We search for the biaxial strain in the (001) plane that brings the isotopically pure lattice thermal conductivity at 300 K of CaSe (rock salt) to 14.6 W/(m K). The tolerance is 0.3 W/(m K). All runs use PBEsol in VASP 6.6.1. Calculations can be done for -1, 0, +1 and +2 % and for no other setting.

We start at 0 %. The result is 16.3 W/(m K). This lies above the target. A second run at +2 % should show which way to go. It yields 12.4 W/(m K). A straight line through the two latest points suggests +0.9 %. Running at +1 %, as close as the settings allow, gives 14.4 W/(m K). The result lies within the tolerance. No further runs are needed.